Among 13 crystals of four elements, one with a band gap of 1.29 eV, within 0.10 eV, is sought. The band gap is calculated for one candidate at a time at the HSE03 level with VASP. Structural relaxation was performed separately, using PBE, before the properties were computed.

For every candidate, the mean atomic mass is already available and is listed below.

| candidate | structure | mean atomic mass (u) |
|---|---|---|
| AlB3Sb2P2 | Amm2 | 45.6 |
| LiTa2AuO6 | R3 | 66.2 |
| LaAgSO | I-4m2 | 73.7 |
| AlInAsP | Pm | 61.9 |
| NaLiCl2O8 | Amm2 | 19.1 |
| Mg2HgTe2Se | I-4m2 | 97.2 |
| Sn2PbTe2Se | P-3m1 | 129.8 |
| Al2In3As4P | Cm | 72.9 |
| LiTa2CuO6 | R3 | 52.8 |
| Mg2Cd4TeS5 | P3m1 | 65.5 |
| GaInAsP | Cm | 72.6 |
| Zr2TiGeO8 | Pmmm | 35.9 |
| BaTiTe2H2 | Pmm2 | 73.7 |

Candidates are selected on the basis that, for crystals of four elements, earlier results mostly link a higher mean atomic mass with a smaller band gap.

1. Zr2TiGeO8 is calculated first and gives 2.77 eV.
2. The result lies above the target, and the next candidate is therefore LiTa2CuO6, whose mean atomic mass is higher at 52.8 u. A value of 2.22 eV is obtained.
3. As the result is too high, LiTa2AuO6 is calculated next, its mean atomic mass of 66.2 u being higher. It yields 2.74 eV.
4. Contrary to expectation, the result for LiTa2AuO6 departs further from the target. The mean atomic mass thus provides only a partial guide, and the search goes on. As the result is too high, Mg2HgTe2Se is calculated next, its mean atomic mass of 97.2 u being higher. It yields 1.29 eV.

This result is within the tolerance, so this crystal was identified as the one sought.